Target: a shear modulus of 26 GPa, within 1 GPa. The candidates are 14 crystals of three elements. Their shear modulus is calculated one by one with Stillinger-Weber in LAMMPS. Earlier calculations supply the mean nearest-neighbour distance. The table gives it for every candidate.

```
candidate  structure  mean nearest-neighbour distance (Å)
Hg7Te5Se2         Cm                               2.7154
Zn3Te2Se      C222_1                               2.5306
Cd2HgTe3       I-4m2                               2.8014
CdHgS2        P6_3mc                               2.5293
Cd7SeS6          R3m                               2.5305
Zn4Te3Se       I-42m                               2.5385
Zn3TeS2       Cmc2_1                               2.4144
Cd7Se3S4         R3m                               2.5474
Cd6SeS5        P-4m2                               2.5371
CdZnS2          P3m1                               2.3855
Hg3SeS2           Cm                               2.5507
Hg3Se2S        I-4m2                               2.5886
ZnCd2Te3       I-4m2                               2.7301
Zn6TeS5         P31m                               2.3792
```

Earlier results for crystals of three elements show a trend. Those with a larger mean nearest-neighbour distance mostly have a lower shear modulus. This guides the choice. The rule applies only to crystals of three elements. A first calculation for Zn6TeS5 gives 29 GPa. This lies above the target. The search moves to a larger mean nearest-neighbour distance. The candidate is CdZnS2 (2.3855 Å), and it gives 38 GPa. Against the rule of thumb, CdZnS2 moved the value away from the target. The mean nearest-neighbour distance does not settle everything. The search carries on. A result above the target was obtained, so Hg3SeS2 was selected, having a larger mean nearest-neighbour distance of 2.5507 Å. The calculation gave 22 GPa. The last two results define a straight line. It reaches the target at a mean nearest-neighbour distance of roughly 2.5094 Å. CdHgS2, at 2.5293 Å, is the nearest remaining crystal. It yields 32 GPa. The result is above the target. So a crystal with a larger mean nearest-neighbour distance comes next: Zn4Te3Se, at 2.5385 Å. It yields 26 GPa. That is the crystal looked for. No further candidates are needed.